Search over pressure for a target density of TiSn3Se6S2 (P3m1)

This search looked for the pressure that brought the density of TiSn3Se6S2 (P3m1) to 6.12 g/cm³, within 0.03 g/cm³, using LDA calculations in SIESTA 5.4.2. No runs were possible at settings other than 0, 1.5, 3 and 4.5 GPa.

A first run was made at 0 GPa, giving 5.61 g/cm³. At this point the result was too low. It is known that pressure raises the density, so the search moved to 3 GPa. This gave 5.96 g/cm³. From the last two runs, a linear estimate placed the target near 4.4 GPa. The closest setting that could be used was 4.5 GPa, where the value was 6.11 g/cm³. Since this lay within the tolerance, the search was complete.